The question here is which of 9 films that contain germanium has an electron affinity of 5.1 eV, within 0.1 eV. The electron affinity is calculated one candidate at a time with optB88-vdW in VASP. Before these calculations, the crystal structures were relaxed with PBE, which is another method.

Earlier calculations give the band gap for every candidate, as shown in the following table.

| candidate | crystal structure | film | band gap (eV) |
|---|---|---|---|
| Si2GeC(100) | Pmn2_1 | 10.0 Å | 0.4 |
| Si3Ge(100) | P2/m | 19.2 Å, H-capped | 0.8 |
| GeSnSe2(11-20) | R3m | 4.1 Å | 1.1 |
| SiGe(110) | zinc blende | 9.9 Å, H-capped | 1.2 |
| Ge3C(11-20) | P3m1 | 7.3 Å | 0.2 |
| Si5Ge(11-20) | P3m1 | 3.9 Å, H-capped | 2.2 |
| BeGeAs2(11-20) | R3m | 9.7 Å | 0.2 |
| Ge2TeS(010) | Cm | 6.0 Å | 0.8 |
| GeSnTeSe(11-20) | R3m | 8.5 Å | 0.8 |

Earlier results for films that contain germanium show that those with a larger band gap mostly have a lower value of the electron affinity. This was used to guide the choice of candidates.

1. The first calculation is for Si3Ge(100) and gives 4.1 eV.
2. The result lies below the target, so BeGeAs2(11-20) is tried next, as its band gap is smaller (0.2 eV). It gives 5.1 eV.

The result is within the tolerance, which means this crystal is the answer, found after two runs.